There are 9 crystals of space group I4mm that contain carbon to choose from. We want one with a density of 9.212 g/cm³, give or take 0.200 g/cm³. Each candidate is calculated in turn with PET-MAD-S 1.6 in UPET. Here are the candidates with their mean atomic mass, which is already known.

| candidate | mean atomic mass (u) |
|---|---|
| TiTaNbC3 | 59.63 |
| Hf2NbC2N | 81.32 |
| TaNbWC3 | 82.29 |
| Zr4Hf3C2N5 | 71.03 |
| ZrHf2C2N | 81.04 |
| Zr2Nb3C2N3 | 52.72 |
| HfTi2CN2 | 52.37 |
| Zr3Hf4C3N4 | 77.12 |
| Ti7C3N4 | 30.51 |

For crystals of space group I4mm that contain carbon, earlier results point one way. When the mean atomic mass is higher, the density is mostly higher too. That helps decide which candidate to try.

We start with HfTi2CN2. The result is 8.223 g/cm³.

To bring the value up, we need a higher mean atomic mass. Zr2Nb3C2N3 has 52.72 u and gives 7.520 g/cm³.

Against expectation, Zr2Nb3C2N3 moved the value away from the target. The mean atomic mass is only part of the story. We keep looking. To bring the value up, we need a higher mean atomic mass. Zr4Hf3C2N5 has 71.03 u and gives 9.668 g/cm³.

To bring the value down, we need a lower mean atomic mass. TiTaNbC3 has 59.63 u and gives 9.101 g/cm³.

That is close enough to 9.212 g/cm³. The search among the crystals ends here.